## Finding the right pressure for a chosen lattice parameter c in KLaO2 (P6_3/mmc)

The question here is which pressure brings the lattice parameter c of KLaO2 (P6_3/mmc) to 14.466 Å, within 0.004 Å. We answer it with SevenNet-0 calculations in SevenNet. Results can be obtained for 0, 0.5, 1 and 1.5 GPa and nothing in between.

We start at 0 GPa and get 14.549 Å. With the current value too high, we can use a simple physical fact. Pressure usually shortens the lattice parameters. Following this, the search moves to 1 GPa and obtains 14.495 Å. A straight line through the last two runs reaches the target at about 1.54 GPa. The nearest available setting is 1.5 GPa, which gives 14.467 Å. That is within the tolerance, so the search ends here after three runs.